# Finding the biaxial strain in the (001) plane that gives Ba2TiSnO6 (P4/mmm) a chosen density

For Ba2TiSnO6 (P4/mmm), we look for the biaxial strain in the (001) plane at which the density equals 6.424 g/cm³ within 0.020 g/cm³. Each run uses PET-MAD-S 1.6 in UPET 0.3.1. We can run the calculation only at -1.2, 0, +1.2 and +2.4 %.

At 0 %, the starting point, the calculation yields 6.632 g/cm³. So far the value is too high. Given that stretching a crystal usually lowers its density, the search turns to +1.2 %, where the calculation yields 6.523 g/cm³.

From a linear estimate through the last two points, the target lies at about +2.3 %. At +2.4 %, the closest available setting, the calculation gives 6.415 g/cm³. Here the result reaches the target of 6.424 g/cm³ within the tolerance, and the search ends.

For reference, the next table gathers all of these runs in the sequence in which they were performed.

```
strain (%),density (g/cm³)
0,6.632
1.2,6.523
2.4,6.415
```